Runs with HSE06@PBE in GPAW are used to find the biaxial strain in the (111) plane that brings the band gap of Mg3NF3 (Pm-3m) to 5.054 eV, within 0.020 eV. Relaxation of the structures was done separately, with PBEsol. The choice is limited to -1.2, 0, +1.2 and +2.4 %, since runs are possible only there.

The first result, at 0 %, is 5.247 eV. This is too high, and one run does not show which way to go, so a second run follows at +1.2 %. It gives 5.048 eV. This meets the target of 5.054 eV within the tolerance after two runs.